The target is a Fermi velocity of 3.862 ×10⁵ m/s, with a tolerance of 0.200 ×10⁵ m/s, and the candidates are 12 crystals of the CdI2 type. Their Fermi velocity is calculated one by one with PBE in VASP.

Earlier calculations provide the volume per atom of each candidate, and the table below summarises them.

| candidate | volume per atom (Å³) |
|---|---|
| MgSi2 | 19.422 |
| NbW2 | 16.675 |
| MgAl2 | 18.473 |
| NiTe2 | 23.244 |
| NiIr2 | 13.475 |
| TiW2 | 16.125 |
| LiIn2 | 23.299 |
| CaSi2 | 21.596 |
| SrSi2 | 23.680 |
| Nb2N | 13.771 |
| LiSi2 | 18.487 |
| CoRu2 | 12.952 |

Earlier results for crystals of the CdI2 type indicate that a larger volume per atom mostly goes together with a higher Fermi velocity. The choice of candidates was based on this.

Starting with CaSi2, the calculated Fermi velocity is 6.358 ×10⁵ m/s. This is too high, so a crystal with a smaller volume per atom is tried next: MgAl2, whose volume per atom is 18.473 Å³. It gives 11.561 ×10⁵ m/s. With MgAl2, the result moved in the direction opposite to the one suggested by the volume per atom. The rule of thumb is thus only approximate, and the search proceeds. With the result too high, CoRu2 is chosen next for its smaller volume per atom of 12.952 Å³. It gives 3.728 ×10⁵ m/s. This value meets the target within the tolerance, so this crystal is the one being looked for.